Which of the crystals that contain aluminium reaches a chosen band gap

This section searches 11 crystals that contain aluminium for a band gap of 1.5 eV, with a tolerance of 0.2 eV. We compute the band gap of one candidate after another with HSE06@PBE in GPAW. We take the crystal structures from relaxations carried out beforehand with r2SCAN.

For every candidate the mean atomic mass is already known. The table gives it.

\begin{tabular}{lrr}
\hline
candidate & structure & mean atomic mass (u) \\
\hline
Al2Ga3InN6 & P31m & 38.5 \\
LaLuAl2O6 & I-42m & 46.4 \\
AlGaIn6Te8 & Amm2 & 112.9 \\
Ba2TaAlO6 & P4/mmm & 57.9 \\
LaY5Al2O12 & Cm & 41.5 \\
Al2CdS4 & I-4 & 42.1 \\
AlGa2As3 & Cm & 65.2 \\
LaYAl2O6 & P4/mmm & 37.8 \\
AlHO2 & Pmn2\_1 & 15.0 \\
AlB2PN2 & P3m1 & 17.9 \\
Al2Ga2SnO8 & C2/m & 33.9 \\
\hline
\end{tabular}

The choice of the next candidate follows a trend seen in earlier results for crystals that contain aluminium: a higher mean atomic mass mostly comes with a smaller band gap.

1. The search starts with LaLuAl2O6. Its band gap is 5.6 eV.
2. Since the result exceeds the target, the next candidate has a higher mean atomic mass. We take AlGaIn6Te8 (112.9 u) and find 0.6 eV.
3. Too low a value calls for a lower mean atomic mass. With 65.2 u, AlGa2As3 fits, and its calculation yields 1.5 eV.

The crystal therefore satisfies the condition, and the search stops here.